**The volume per atom of Ti3VO8 (Cm) as a function of biaxial strain in the (001) plane, and where it meets the target**

The question is at which biaxial strain in the (001) plane the volume per atom of Ti3VO8 (Cm) reaches 11.783 Å³, to within 0.020 Å³. We answer it by calculation with PBEsol in the unnamed plane-wave code. We should keep in mind that runs can only be made at the following settings: -1, 0, +1 and +2 %.

A first run at 0 % yields 11.631 Å³. The value so far is too low. Since stretching a crystal usually gives it more volume, the next setting should lie on the side this indicates, and so we take +1 %, which gives 11.774 Å³. The result is close enough to the target of 11.783 Å³, and no further runs are needed.